# Finding the biaxial strain in the (001) plane that gives MnO2 (rutile) a chosen density

Calculations with PBEsol, run in the unnamed code, can tell us at which biaxial strain in the (001) plane the density of MnO2 (rutile) comes to 5.267 g/cm³, within a tolerance of 0.020 g/cm³. It helps to keep in mind that the calculations cover just -2.4, -1.2, 0, +1.2 and +2.4 %, and nothing beyond these settings.

At -2.4 %, the starting point, the result is 5.508 g/cm³.

The value so far is too high. Since stretching a crystal usually lowers its density, the next setting to try is -1.2 %, on the side this points to. It gives 5.425 g/cm³.

A straight line through the last two runs reaches the target at about +1.1 %. The nearest available setting is +1.2 %, which gives 5.261 g/cm³.

This result is within the tolerance, which brings the search to an end.